At which thickness of a film with (001) faces does the net spin moment per atom of Mn2CoO3 (Immm) reach 1.951 μB, within 0.005 μB? Calculations with PBE in SIESTA answer the question. Structural relaxation was done beforehand with PBEsol, a different method from that of the calculations themselves. Calculations are available only at 4.5, 8.9, 13.4 and 17.8 Å.

At 4.5 Å, the first calculation gives 2.089 μB.
The search began at the end of the range of settings, where the result came out too high. This leaves settings on one side only. With 13.4 Å the calculation gives 1.961 μB.
The direction was right, but the step was too short. A run at 17.8 Å, further along, gives 1.948 μB.
That is close enough to the target of 1.951 μB, and the search stops here.